### Strain along [0001] under uniaxial stress required for a given uniaxial stress of ZnTe (P6_3mc)

The strain along [0001] under uniaxial stress is sought at which ZnTe (P6_3mc) has a uniaxial stress of 0.8 GPa, with a tolerance of 0.1 GPa. Calculations with PBEsol in GPAW 26.7.0 decide the question. Runs can be performed at -1, -0.5, +0.5 and +1 %, and at no other setting.

Run 1: at -1 %, result -0.9 GPa.

The current result is too low, and more stretching needs more tensile stress. The search therefore moves to +0.5 %. Result: 0.4 GPa.

A straight line through the last two runs reaches the target at about +0.96 %. The nearest available setting is +1 %, which gives 0.8 GPa.

The result lies within the tolerance, so the search ends here.